# Finding the strain along [0001] under uniaxial stress at which Sn3N4 (P6_3/m) reaches a given volume per atom

A value of the strain along [0001] under uniaxial stress is looked for at which the volume per atom of Sn3N4 (P6_3/m) lies within 0.005 Å³ of 17.437 Å³. The calculations are done in the chgnet package with CHGNet 0.3.0. Calculations can be run only at the following settings: -2, -1, 0, +1 and +2 %.

The first run is made at 0 %, and a value of 17.421 Å³ is obtained. A value that is too low has been obtained. As stretching a crystal usually gives it more volume, the next run is made at +2 %. This run yields 17.564 Å³. The target lies between the results at 0 % and +2 %, so the next run is made at +1 %, between the two. It gives 17.447 Å³. No available setting gives a result within the tolerance. The target, 17.437 Å³, falls between the results of 0 % and +1 %, which are adjacent settings. Of these, +1 % comes closest, with 17.447 Å³. If a straight line is drawn between the two results, it meets the target at roughly +0.6 %.